# Selecting among crystals that contain tantalum by phonon-limited resistivity at 300 K

The task is to find a crystal with a phonon-limited resistivity at 300 K of 14.07 μΩ cm, within 0.20 μΩ cm, among 11 crystals that contain tantalum. Each candidate is calculated separately with PBEsol in the unnamed code. Previous calculations supply the Fermi velocity for all candidates. They are listed below.

```
candidate  structure  mean Fermi velocity (×10⁵ m/s)
TaPd2           Immm                            5.26
TaPt          P4/nmm                            5.17
TaIr          P4/mmm                            6.48
Ta3Nb          Fm-3m                            5.66
Ta3Mo          Fm-3m                            6.20
TaRh          P4/mmm                            6.27
Ta3Ru          Fm-3m                            5.27
TaPd          P4/nmm                            4.50
TaNi          P4/nmm                            4.34
TaPt          P4/mmm                            6.31
TaAu          P4/mmm                            6.16
```

Among crystals that contain tantalum, a higher Fermi velocity has in earlier results mostly gone together with a lower phonon-limited resistivity at 300 K. The search draws on this tendency.

The search starts with Ta3Ru. The result is 8.57 μΩ cm.

The result falls short of the target. We therefore turn to TaNi, whose Fermi velocity of 4.34 ×10⁵ m/s is lower. Its value is 14.70 μΩ cm.

A linear estimate gives a Fermi velocity of about 4.44 ×10⁵ m/s for the target. Of the candidates left, TaPd lies closest, at 4.50 ×10⁵ m/s. It gives 15.71 μΩ cm.

Against the rule of thumb, TaPd lies further from the target than before. The Fermi velocity is therefore not the only influence. The search goes on. Since the value is too high, the next candidate should have a higher Fermi velocity. For TaPt (P4/nmm) (5.17 ×10⁵ m/s), the result is 15.43 μΩ cm.

The next candidate, TaPd2, has a higher Fermi velocity of 5.26 ×10⁵ m/s, since the last result was too high. It gives 14.25 μΩ cm.

This lies within the tolerance. This crystal is the one that was sought.